For GeSnO4 (Pmn2_1), we search for the strain along [100] under uniaxial stress that brings the mean nearest-neighbour distance to 1.9247 Å, within 0.0003 Å. Each run uses rigid-ion Morse in LAMMPS. Only the settings 0, +1.5, +3 and +4.5 % are available for a run, and the search stays within them.

The first run, at +1.5 %, gives 1.9240 Å. The value is too low, but one run cannot tell us the direction. So we try 0 % and obtain 1.9247 Å. This lies within the tolerance, so the search stops after two runs.